Runs with PBE in VASP are used to find the pressure at which Fe (bcc) has a density of 8.40 g/cm³, to within 0.02 g/cm³. Calculations are available only at the following settings: 0, 2, 4, 6 and 8 GPa.

The search begins at 0 GPa, which gives 8.17 g/cm³.

It is known that pressure raises the density. With the current value too low, the next run therefore uses 2 GPa and returns 8.25 g/cm³.

A straight line through the last two runs reaches the target at about 5.8 GPa. The nearest available setting is 6 GPa, which gives 8.41 g/cm³.

As this falls within the tolerance, the search is complete.